The target is a volume per atom of 14.0 Å³ ± 0.1 Å³ for Ti3Co3SiGe2 (P-6). The required share of Ti replaced by Hf is found from PBEsol runs in the unnamed code. Calculations are available only at 0, 33.3, 66.7 and 100 %.

At 0 %, the result is 13.0 Å³. The first run, at an extreme setting, gave a value too low, so only settings on one side remain. 66.7 % is next and gives 14.0 Å³. This is within tolerance of the target, and no further runs are needed.